At which biaxial strain in the (001) plane does ScAl2InO6 (P2_1/c) have a volume per atom of 11.339 Å³, within 0.020 Å³? Calculations with PBE in the unnamed plane-wave code provide the answer. Runs exist for -1, -0.5, 0, +0.5 and +1 % and for no other settings, so the question has to be answered on this grid.

The search begins at 0 %, where the value is 11.257 Å³.

As stretching a crystal usually gives it more volume, and the present value is too low, the search moves towards +1 %. With this setting we obtain 11.421 Å³.

From a straight line through the two latest points, the target should lie near +0.50 %. The closest setting available, +0.5 %, yields 11.338 Å³.

With this value inside the tolerance, the search is complete after three runs.